We searched 13 crystals of three elements for one with an effective electron mass of 0.238 mₑ, within 0.020 mₑ, calculating the effective electron mass of each candidate in turn with PBEsol in VASP.

Earlier calculations had given the band gap for every candidate. The values were as follows.

```
candidate	band gap (eV)
AlIn7O12 (P1)	1.134
HgSO4 (F-43m)	1.736
ZrSnO4 (C2)	2.659
Si3GeO8 (P3)	4.696
Cd2PbSe3 (I-4m2)	0.897
CaZnO2 (C2/m)	2.400
CaLiH3 (cubic perovskite)	1.053
Tl3IBr2 (P-6m2)	1.607
Al3GaSb4 (P-43m)	0.417
Zn5HgTe6 (P3m1)	0.461
CsYF4 (R-3m)	6.889
SrZrO3 (I4/mcm)	3.683
RbScSe2 (R-3m)	1.258
```

The choice of the next candidate followed earlier results for crystals of three elements, in which a larger band gap was mostly accompanied by a larger effective electron mass.

The calculation for the first candidate, CaLiH3, gave 0.458 mₑ. That was too high, so a crystal with a smaller band gap came next: Al3GaSb4, whose band gap was 0.417 eV. It gave 0.111 mₑ. From the last two results, a linear estimate pointed to a band gap of about 0.650 eV. Among the remaining candidates, Zn5HgTe6 was closest, with 0.461 eV, and its result was 0.055 mₑ. With Zn5HgTe6, the result moved away from the target although the rule of thumb suggested otherwise, so the band gap was not the only factor at work. The search continued. With the result too low, we chose Cd2PbSe3, whose band gap of 0.897 eV was larger. Its calculation gave 0.245 mₑ. This crystal met the requirement, and no further candidates were checked.